The aim is to find, among 16 point defects in crystals that contain nitrogen, one with a maximum gap near the Fermi level of 1.4 eV, to within 0.1 eV. The maximum gap near the Fermi level is calculated with LDA in GPAW 26.7.0, one candidate at a time.

Below is the distance to the site's neighbours of each candidate, taken from earlier calculations.

| candidate | crystal structure | defect | mean distance to neighbours (Å) |
|---|---|---|---|
| Si3N4 | I-43d | O-doped, cell of 28 atoms | 1.81 |
| AlN | zinc blende | 12.5% Co | 1.92 |
| Si9Ge3N16 | P1 | O-doped, cell of 28 atoms | 1.82 |
| Ga3AlN4 | P-43m | Mg-doped, cell of 32 atoms | 2.02 |
| SiGeN2O | Cc | 25% Al | 1.82 |
| GaN | zinc blende | Se-doped, cell of 32 atoms | 2.37 |
| Al2InN3 | P3m1 | Cd-doped, cell of 36 atoms | 2.20 |
| BN | – | Ge-doped, sheet, cell of 32 atoms | 1.81 |
| Ge3N4 | I-43d | 16.7% In | 2.02 |
| Al3InN4 | Pm | 25% C | 2.03 |
| AlBN2 | – | Ge-doped, sheet, cell of 32 atoms | 1.87 |
| Si5GeN8 | Pm | O-doped, cell of 42 atoms | 1.79 |
| Mg2SiSnN4 | I-4 | Ge-doped, cell of 32 atoms | 1.86 |
| Ge5SnN8 | R-3m | O-doped, cell of 28 atoms | 2.08 |
| Al3BN4 | P-43m | Co-doped, cell of 32 atoms | 1.92 |
| Si3Ge3N8 | R3 | Al-doped, cell of 28 atoms | 1.84 |

For point defects in crystals that contain nitrogen, earlier data link a larger distance to the site's neighbours to a smaller maximum gap near the Fermi level in most cases, and this steers the selection.

1. Starting with O-doped Si5GeN8, the calculated maximum gap near the Fermi level is 3.9 eV.
2. Too high, so the search moves to a larger distance to the site's neighbours and takes Cd-doped Al2InN3, with 2.20 Å. The result is 1.2 eV.
3. That is too low. The next candidate has a smaller distance to the site's neighbours: O-doped Ge5SnN8 (2.08 Å), which gives 0.8 eV.
4. O-doped Ge5SnN8 runs against the expected trend and moves away from the target. Other factors besides the distance to the site's neighbours play a part. The search continues. As the value is below the target, Ge3N4 with 16.7% In is chosen next for its smaller distance to the site's neighbours of 2.02 Å. It yields 1.4 eV.

The search ends with this crystal, which meets the target after four runs.